## Tuning the lattice parameter a of La2V2O9 (C2/m) by pressure

At which pressure does the lattice parameter a of La2V2O9 (C2/m) reach 14.6030 Å, within 0.0200 Å? We answer this with PBEsol calculations in VASP. The choice of settings is limited to 0, 2.5, 5, 7.5 and 10 GPa.

Starting at 0 GPa gives 14.9765 Å.
So far the result is too high. We know that pressure usually shortens the lattice parameters. This points to 5 GPa as the next setting, which gives 14.7173 Å.
A straight line through the last two points hits the target at about 7.2 GPa. At 7.5 GPa, the closest available, we obtain 14.6071 Å.
The value is close enough to the target, so the search ends after three runs.